We look for a crystal with a mean nearest-neighbour distance of 2.12 Å, within 0.03 Å, among 11 crystals of three elements. Each candidate is calculated separately with r2SCAN, using the unnamed code.

The mean atomic mass of each candidate is known beforehand and appears in the table below.

```json
[
  {"candidate": "Si9GeC4 (Cm)", "mean atomic mass (u)": 26.67},
  {"candidate": "Sc3PbB (Pm-3m)", "mean atomic mass (u)": 70.58},
  {"candidate": "Ba2ZrO4 (I4/mmm)", "mean atomic mass (u)": 61.41},
  {"candidate": "V3MoC2 (P-3m1)", "mean atomic mass (u)": 45.47},
  {"candidate": "InAlN2 (P3m1)", "mean atomic mass (u)": 42.45},
  {"candidate": "Ta2NbC3 (P-62c)", "mean atomic mass (u)": 81.81},
  {"candidate": "TaNbO5 (I4mm)", "mean atomic mass (u)": 50.55},
  {"candidate": "LiYGe (P6_3mc)", "mean atomic mass (u)": 56.16},
  {"candidate": "AlIn3N4 (P3m1)", "mean atomic mass (u)": 53.43},
  {"candidate": "Zr2TiO6 (P-3m1)", "mean atomic mass (u)": 36.26},
  {"candidate": "Ta2PtRu (I4/mmm)", "mean atomic mass (u)": 164.51}
]
```

In earlier results for crystals of three elements, candidates with a higher mean atomic mass have mostly had a larger mean nearest-neighbour distance. This is used here to narrow the choice.

Starting with Ta2PtRu, we obtain 2.80 Å. As the result exceeds the target, we turn to a crystal with a lower mean atomic mass, namely Ta2NbC3 (81.81 u), which yields 2.16 Å. A straight line through the last two results puts the target at a mean atomic mass of about 76.64 u. Of the candidates left, Sc3PbB (70.58 u) comes nearest, and it gave 2.53 Å. Against the rule of thumb, Sc3PbB gave a value further from the target. The mean atomic mass alone does not decide the outcome, and the search goes on. To bring the value down toward the target, we move to a lower mean atomic mass with Si9GeC4, whose mean atomic mass is 26.67 u. Its result is 1.96 Å. A straight line through the last two results puts the target at a mean atomic mass of about 39.00 u. Of the crystals left, Zr2TiO6 comes nearest (36.26 u), and it gives 2.11 Å. The result falls within the tolerance, so this crystal is the one sought, found after five runs.